Searching crystals of four elements for a given effective electron mass

Which of 11 crystals of four elements has an effective electron mass of 0.37 mₑ, within 0.03 mₑ? The effective electron mass is calculated with r2SCAN+rVV10 in VASP, one candidate at a time. We begin from earlier calculations, which give the following band gap for the candidates.

```
candidate	band gap (eV)
MgPbTeSe (P3m1)	1.0
ScGaTeSe2 (R3m)	0.4
NiIClO8 (R3)	2.1
GeSnBi4Te8 (C2/m)	0.7
Ga2In2AsP3 (Pm)	0.7
NbSn2BiO6 (R3)	2.0
KMgBO3 (P6_3/mmc)	5.0
HfSnSe3S (P3m1)	0.6
SrSc2B2O7 (R32)	4.8
MgSnP2S6 (C2)	1.8
GeBiSbTe4 (Pm)	0.3
```

The choice is guided by earlier results for crystals of four elements, in which a larger band gap mostly comes with a larger effective electron mass.

The search starts with GeSnBi4Te8, which gives 0.14 mₑ. The result is below the target. We therefore turn to a crystal with a larger band gap, namely NbSn2BiO6 (2.0 eV), and obtain 1.06 mₑ. From a straight line through the two latest results, we expect the target near a band gap of 1.0 eV. The nearest remaining candidate is MgPbTeSe, with 1.0 eV, which gives 0.38 mₑ. No further crystals need to be checked, since this one is within the tolerance of the target.